## Finding the strain along [100] under uniaxial stress that gives SiGeSn2 (Pmm2) a wanted volume per atom

The task: find the strain along [100] under uniaxial stress at which SiGeSn2 (Pmm2) has a volume per atom of 27.623 Å³, to within 0.009 Å³. Each run is a GFN1-xTB calculation in tblite 0.8.0. The choice is limited to -2.25, -1.5, -0.75 and 0 %, the only settings at which runs can be made.

Start with -1.5 %: the result is 27.515 Å³. So far the result is too low. We know that stretching a crystal usually gives it more volume, so we move to 0 % and get 27.627 Å³. That is close enough to 27.623 Å³, so we stop. An interpolation between the runs puts exactly 27.623 Å³ at about -0.054 %.